### Adjusting biaxial strain in the (001) plane to reach a set mean nearest-neighbour distance for MgSeO4 (Cmcm)

For MgSeO4 (Cmcm), the biaxial strain in the (001) plane that gives a mean nearest-neighbour distance of 1.726 Å, within 0.001 Å, is sought here with PBE in VASP 6.6.1. Calculations can be carried out only at the following settings: -1.5, 0, +1.5 and +3 %.

Starting at 0 %, the result is 1.730 Å. It is known that stretching a crystal usually moves its atoms apart. With the current value too high, the search moves to -1.5 %, and the run returns 1.726 Å. The search is complete, since this value is within the tolerance.